Using PBEsol in Quantum ESPRESSO, we calculate the ionisation energy of candidates from a set of 9 films with (11-20) faces, one at a time, until one lies within 0.06 eV of 5.61 eV. From earlier calculations we already know the band gap of every candidate. The values are collected here:

| candidate | crystal structure | film | band gap (eV) |
|---|---|---|---|
| Zn5Se2S3(11-20) | R3m | 5.8 Å | 2.4 |
| Al2GaN3(11-20) | P3m1 | 7.8 Å | 2.0 |
| MgAl2Si2(11-20) | P-3m1 | 4.1 Å | 0.3 |
| CdO(11-20) | wurtzite | 7.2 Å | 0.7 |
| Cd3Se2S(11-20) | P-3m1 | 3.9 Å | 0.9 |
| ZnAlAsSe(11-20) | R3m | 4.0 Å | 2.4 |
| Cd5Te2SeS2(11-20) | R3m | 8.7 Å | 1.4 |
| Sc2Ga5In3N10(11-20) | – | 8 Å, Sc at the surface | 1.4 |
| BaHfS3(11-20) | P3m1 | 6.7 Å | 2.0 |

Earlier results for films with (11-20) faces show that those with a larger band gap mostly have a higher ionisation energy. We use this to guide the choice.

For ZnAlAsSe(11-20), the first crystal we try, the result is 5.75 eV. Too high. We pick Al2GaN3(11-20), whose band gap is smaller at 2.0 eV, and obtain 5.60 eV. That matches the target within the tolerance, and the search ends with this crystal.